**Data on magnesium-doped crystals: selection by maximum gap near the Fermi level**

Which of 13 magnesium-doped crystals has a maximum gap near the Fermi level of 0.76 eV, within 0.10 eV? The maximum gap near the Fermi level is calculated for one candidate at a time, with LDA in VASP.

The distance to the site's neighbours of each candidate, known from earlier calculations, is listed in the following table.

\begin{tabular}{lrrr}
\hline
candidate & crystal structure & defect & mean distance to neighbours (Å) \\
\hline
Al2CdS4 & I-4 & Mg-doped, cell of 35 atoms & 2.411 \\
Al2In2As3P & R3m & Mg-doped, cell of 32 atoms & 2.535 \\
GaIn2P3 & P3m1 & Mg-doped, cell of 24 atoms & 2.464 \\
ZnCdSe2 & R3m & Mg-doped, cell of 28 atoms & 2.566 \\
ScIn3O6 & R3 & Mg-doped, cell of 40 atoms & 2.105 \\
Zn4Si3GeN8 & P-4 & Mg-doped, cell of 32 atoms & 2.029 \\
GaN & Cmc2\_1 & Mg-doped, +1.2\% biaxial strain in the (11-20) plane, cell of 32 atoms & 2.037 \\
ScZnAlO4 & R3m & Mg-doped, cell of 28 atoms & 2.101 \\
LiZnP & half-Heusler & Mg-doped, cell of 48 atoms & 2.474 \\
Ga5AsP4 & R3m & Mg-doped, cell of 30 atoms & 2.459 \\
Al2InN3 & Cmc2\_1 & Mg-doped, cell of 24 atoms & 2.042 \\
GaIn3N4 & Pm & Mg-doped, cell of 32 atoms & 2.093 \\
Al4AsP3 & Amm2 & Mg-doped, −1.2\% biaxial strain in the (001) plane, cell of 32 atoms & 2.485 \\
\hline
\end{tabular}

In the earlier results for magnesium-doped crystals, the maximum gap near the Fermi level was mostly smaller for crystals whose distance to the site's neighbours is larger. This trend guided the order in which candidates were examined.

1. The first candidate is Mg-doped Ga5AsP4, and its maximum gap near the Fermi level comes out as 1.32 eV.
2. With the result too high, Mg-doped Al2In2As3P is taken next, as its distance to the site's neighbours of 2.535 Å is larger. It gives 0.73 eV.

A value of 0.73 eV is obtained for Mg-doped Al2In2As3P, which meets the target after two runs.